# Crystals that contain tin: identification of a crystal with a target effective electron mass

This section searches 12 crystals that contain tin for an effective electron mass of 0.126 mₑ, within 0.020 mₑ. Calculations are done individually with Quantum ESPRESSO 7.5, using PBE.

Values of band gap for each candidate, from earlier calculations, are listed below.

| candidate | structure | band gap (eV) |
|---|---|---|
| CaSnSe2 | R-3m | 1.0 |
| BaSrZrSnO6 | Pmmm | 3.2 |
| HfZn2SnO6 | R3 | 2.5 |
| Cs2SnI3Cl3 | R3m | 1.0 |
| Sr3Ti2SnO9 | P4/mmm | 1.9 |
| BaSnO3 | I4/m | 1.4 |
| BaZr2SnO6 | Pmm2 | 2.9 |
| CdSnO3 | R32 | 0.4 |
| CaTi2SnO6 | P4/mmm | 1.6 |
| MgZnSnO4 | Pmc2_1 | 1.8 |
| GeSnN2 | R3m | 0.8 |
| Hf3Sn3N8 | P-6 | 1.1 |

Earlier results show that effective electron masses of crystals that contain tin mostly rise with their band gaps. The choice of candidates follows this.

The search starts with CaSnSe2, which gives 0.201 mₑ.

The result exceeds the target. The next candidate has a smaller band gap: GeSnN2 (0.8 eV), which gives 0.307 mₑ.

For GeSnN2, the value shifted in the wrong direction. The band gap therefore does not determine the result alone, and further candidates are needed. Since the value is above the target, CdSnO3 is chosen next for its smaller band gap of 0.4 eV. It yields 0.137 mₑ.

With this result the target of 0.126 mₑ is met. This is the crystal sought.